Among 14 crystals that contain palladium, a crystal with a Debye temperature of 322.4 K within 4.0 K is sought. The Debye temperature is obtained for one candidate after another from EAM calculations in LAMMPS 22 Jul 2025.

The mean atomic mass of each candidate is already known and is listed below.

| candidate | structure | mean atomic mass (u) |
|---|---|---|
| Co2Cu4PdPt | P4mm | 84 |
| CoCuPd | P-3m1 | 76 |
| Ni2PdPt | Cmmm | 105 |
| Fe3Pd2 | I4/mmm | 76 |
| Co3Pd | R-3m | 71 |
| Ni2PdPt2 | Cm | 123 |
| FeCo2Pd2 | C2/m | 77 |
| Fe2Co6Ni6PdPt | I-42m | 70 |
| AlPd3 | Cu3Au type | 87 |
| NiPd | NiAs type | 83 |
| Ni3Pd | R-3m | 71 |
| Pd3Pt5 | I4/mmm | 162 |
| Co3Ni3Pd2 | Pm | 71 |
| AuPd4 | R-3m | 125 |

For crystals that contain palladium, earlier results indicate that the Debye temperature is mostly lower where the mean atomic mass is higher. This trend is used to select the next candidate.

The search begins with Pd3Pt5. Its Debye temperature is calculated as 259.0 K.

Since the result falls short of the target, the next candidate should have a lower mean atomic mass. This is Ni2PdPt2 (123 u), which gives 273.0 K.

To raise the result, the next crystal has a lower mean atomic mass: AlPd3, at 87 u. Its calculation gives 289.8 K.

With the result too low, a candidate with a lower mean atomic mass is selected, namely Fe2Co6Ni6PdPt at 70 u. It yields 362.8 K.

A straight line through the last two results puts the target at a mean atomic mass of about 79 u. Of the remaining candidates, FeCo2Pd2 comes nearest (77 u), and it gives 320.8 K.

This crystal meets the target of 322.4 K within the tolerance and is the one sought.